Of 8 films with (10-10) faces, one was sought with a surface energy of 3.34 J/m², within 0.10 J/m². The surface energy was calculated candidate by candidate, using LDA in SIESTA 5.4.2. For each candidate the mean nearest-neighbour distance had been calculated before. The table gives these values.

```
candidate       crystal structure    film  mean nearest-neighbour distance (Å)
MgZnSe2(10-10)             P6_3mc   3.6 Å                               2.4039
Al2S3(10-10)                 R-3c   3.5 Å                               2.2810
SiC(10-10)              NiAs type   7.4 Å                               1.9794
Al(10-10)                P6_3/mmc   9.9 Å                               2.7955
Pb(10-10)                     hcp  12.0 Å                               3.3404
TaN(10-10)                  P-62m  16.5 Å                               2.0621
RhRu2(10-10)            CdI2 type  11.7 Å                               2.5723
WN(10-10)                wurtzite   7.6 Å                               1.9649
```

Earlier results for films with (10-10) faces showed that those with a larger mean nearest-neighbour distance mostly had a lower surface energy. This guided the choice of candidates.

First candidate: SiC(10-10). Its surface energy came out as 3.61 J/m². To bring the value down toward the target, a larger mean nearest-neighbour distance was tried: TaN(10-10), at 2.0621 Å, which gave 3.34 J/m². Its result lay within the tolerance, so this was the crystal looked for. The search ended after two runs.